# Screening of crystals of four elements for a target effective hole mass

An effective hole mass of 0.51 mₑ, to within 0.02 mₑ, is sought among 11 crystals of four elements. One candidate at a time is calculated with HSE06 in the unnamed code. The crystal structures were relaxed beforehand with r2SCAN. Earlier calculations have given the band gap for every candidate. These values are collected below.

\begin{tabular}{lrr}
\hline
candidate & structure & band gap (eV) \\
\hline
ZnAg2GeTe4 & I-4 & 0.9 \\
Hf2InPt2Sb & I-42d & 1.2 \\
GaIn4Sb2P3 & Imm2 & 0.4 \\
MgPb2Te2Se & I4/mmm & 1.1 \\
Al3SbAsP & P3m1 & 1.1 \\
Al4CdAs4S & R3m & 2.3 \\
MgAg2SnS4 & I-42m & 1.6 \\
BeAg2SnSe4 & I-4 & 1.4 \\
LiGaSnS4 & I-4 & 3.4 \\
CaBiAsO6 & P312 & 3.3 \\
GaAuSnS4 & I-4 & 1.9 \\
\hline
\end{tabular}

The choice is guided by earlier results for crystals of four elements, in which the effective hole mass is mostly larger where the band gap is larger. Starting with BeAg2SnSe4, the result is 0.39 mₑ. The value falls short of the target. Next, MgAg2SnS4 is chosen for its larger band gap (1.6 eV), and 0.51 mₑ is obtained. The search is ended here, since this crystal is the one sought. It was found after two runs.